## On the choice of share of P replaced by N that gives Al3Ga2In3P8 (Cm) a desired mean nearest-neighbour distance

For Al3Ga2In3P8 (Cm), the aim is to find the share of P replaced by N at which the mean nearest-neighbour distance comes to 2.0720 Å within 0.0200 Å. Calculations with PET-OMat-S, carried out in UPET, settle the matter. The calculations, however, can be carried out only at the settings 0, 12.5, 62.5, 87.5 and 100 %, and the answer must therefore be sought among these values.

A first calculation at 100 % yields 1.9645 Å.
The search began at an end of the available settings, where the result proved too low. With every remaining option on the opposite side, the natural next step was 62.5 %, and it produced 2.0802 Å.
With this value inside the tolerance, the search comes to an end.